How the minimum optical phonon frequency of SnSiO4 (Cmmm) depends on biaxial strain in the (010) plane: status of the search

My target is a minimum optical phonon frequency of 136.2 cm⁻¹ for SnSiO4 (Cmmm), with a tolerance of 5.0 cm⁻¹. I vary the biaxial strain in the (010) plane and calculate each setting with MACE-MPA-0 in MACE. My runs are restricted to -1.2, 0, +1.2 and +2.4 %.

I started at 0 %, which gives 145.3 cm⁻¹. The result lies above the target. To find out which way to go, I added a run at -1.2 %, with a result of 122.1 cm⁻¹. I found no setting that works. The target of 136.2 cm⁻¹ falls between the results for -1.2 % and 0 %, and there is no available setting between these two. Both results miss the tolerance. The closest is 0 %, at 145.3 cm⁻¹. Interpolating linearly, I estimate that the target would be reached at about -0.5 %.